Using PET-OMAD-S in UPET 0.3.1, we looked for the biaxial strain in the (110) plane at which the volume per atom of MgZnTe2 (P-4m2) comes to 31.03 Å³, allowing a deviation of 0.03 Å³. The available runs are restricted to 0, +0.8, +1.6 and +2.4 %, and intermediate settings were not computed.

At 0 %, the starting point, the result is 30.59 Å³. The value so far is too low, and since stretching a crystal usually gives it more volume, the next run moved to +0.8 %, which gave 30.77 Å³. A linear estimate from the last two runs points to about +1.96 %. We used +1.6 %, as near to this as possible, and found 30.94 Å³. The last step helped but did not go far enough, so +2.4 %, further along, came next and gave 31.08 Å³. The search ends without a match. The settings +1.6 % and +2.4 % are neighbours, and the target of 31.03 Å³ falls between their results, yet both miss the tolerance. The closest result, 31.08 Å³, comes from +2.4 %. Interpolating linearly between the two suggests about +2.11 %.